### Share of Se replaced by Te as a control parameter for the density of SnPbSeS (R3m)

The target is a density of 7.021 g/cm³ for SnPbSeS (R3m), with an accepted deviation of 0.009 g/cm³. The required share of Se replaced by Te is found from a series of PBEsol calculations in GPAW. No setting other than 0, 25, 50, 75 and 100 % can be used in a run.

The first run is made at 25 % and gives 7.062 g/cm³.

Because a single run gives no indication of how the setting should be changed to lower the value, a second run is performed at 75 %. The result is 7.121 g/cm³.

Moving in the opposite direction, a run at 0 % is made, giving 7.027 g/cm³.

This is within the tolerance around the target of 7.021 g/cm³, and the search is ended after three runs.